The task in this entry is to find, among 16 crystals that contain lead, one whose longitudinal speed of sound is 6.058 km/s within 0.100 km/s. Each candidate is calculated separately with MACE-MPA-0 in MACE.

The following table collects the volumes per atom of the candidates, taken from earlier calculations.

| candidate | volume per atom (Å³) |
|---|---|
| Si2SnPbO8 (Pm) | 10.724 |
| MnPbTe2 (C2/m) | 29.760 |
| BaNb2PbO6 (P4mm) | 14.177 |
| MgPbTeSe (R3m) | 28.258 |
| SrNb2PbO6 (Fm-3m) | 13.817 |
| Li2PbAsN (P4/mmm) | 16.297 |
| K8TiPbO8 (P1) | 20.750 |
| SnPb4Se2S3 (I4/mmm) | 28.089 |
| LaNbAlPbO6 (F-43m) | 12.438 |
| CaTi2PbO6 (Pmm2) | 13.796 |
| TiNbPb2O6 (Pmm2) | 13.683 |
| BaTa2PbO6 (P4/mmm) | 13.970 |
| Pb4Se3S (Pm-3m) | 29.544 |
| Sn4Pb2Se5S (Cm) | 28.093 |
| SrPb3 (Cu3Au type) | 32.114 |
| Sc2PbB2O7 (R32) | 17.187 |

The choice is guided by a trend seen earlier for crystals that contain lead. Where the volume per atom is larger, the longitudinal speed of sound is mostly lower.

1. The first candidate is MgPbTeSe, and its longitudinal speed of sound comes out as 3.309 km/s.
2. The value falls short of the target. Next comes LaNbAlPbO6, with a smaller volume per atom of 12.438 Å³, and it gives 5.989 km/s.

This crystal fits 6.058 km/s, and it ends the search after two runs.